Among 12 crystals that contain palladium, a crystal with a longitudinal speed of sound of 4.44 km/s within 0.04 km/s is sought. The longitudinal speed of sound is calculated for one candidate at a time, with EAM in LAMMPS.

Values of volume per atom from earlier calculations are available for all candidates. They are given below.

```
candidate	structure	volume per atom (Å³)
CoNiPd2	Cm	13.14
Au3Pd5	I4/mmm	15.55
AuPd4	R-3m	15.18
Co2NiPd	P-6m2	12.18
Co2Ni2PdPt3	Amm2	12.80
NiPdPt	P3m1	13.57
FeNi4Pd	P-3m1	11.84
Pd3Pt5Mo4	C2	15.44
Ni2Pd	C2/c	12.41
Fe3Ni4Pd4Pt	Pmm2	12.67
FePd	NiAs type	13.31
Fe7Pd6Pt	P4/mmm	13.28
```

A trend is known from earlier results for crystals that contain palladium: a larger volume per atom mostly goes with a lower longitudinal speed of sound. It is applied here to guide the choice.

Calculation of the first candidate, FeNi4Pd, yields 4.98 km/s. A larger volume per atom is sought because the last value is too high. The candidate NiPdPt (13.57 Å³) is taken and gives 4.48 km/s. This crystal is therefore the one sought, and the search ends after two runs.